Search over strain along [001] under uniaxial stress for a chosen density of ZrWC2 (Pmm2)

The question here is which strain along [001] under uniaxial stress brings the density of ZrWC2 (Pmm2) to 10.63 g/cm³, within 0.01 g/cm³. I ran r2SCAN in GPAW 26.7.0 to find it. The available runs cover -3, -2, -1 and 0 % and nothing in between.

My first calculation is at 0 %. It gives 10.49 g/cm³. With the value too low, I used what is known from physics: stretching a crystal usually lowers its density. That pointed me to -2 %, and the run gave 10.61 g/cm³. I go further in the same direction, to -3 %, and obtain 10.67 g/cm³. Neither -3 % nor -2 % gives a result within the tolerance, although these neighbouring settings bracket the target of 10.63 g/cm³. -2 % is the closer of the two, with 10.61 g/cm³. If the value changes linearly between them, the target lies at about -2.3 %.